Task: among 11 crystals that contain indium, find one whose Debye temperature is 519.56 K, within 10.00 K. The Debye temperature comes from MACE-MPA-0 calculations in MACE, done one at a time. The known mean atomic masses of the candidates are listed below.

```
candidate    structure  mean atomic mass (u)
AlInAg2Te4      P222_1                108.49
In3B2As3P2         R3m                 65.28
In2AsP            Ima2                 83.88
ScGa2InO6         Imm2                 39.52
AlInSe3           R-3c                 75.74
AlGa4In3O12         R3                 42.12
In2Ni3Sb        P6/mmm                 87.91
AlIn4As3P2         R3m                 77.30
GaIn3Pt2         P-4m2                134.06
Al3InSe6            Cm                 66.96
InCuAu2Sn4        P2/m                130.89
```

Earlier results for crystals that contain indium show that those with a higher mean atomic mass mostly have a lower Debye temperature. This guides the choice of the next candidate. GaIn3Pt2 is calculated first. The result is 176.86 K. Since the value is too low, AlGa4In3O12 is chosen next for its lower mean atomic mass, 42.12 u. It gives 513.85 K. That settles it: this is the crystal that was looked for.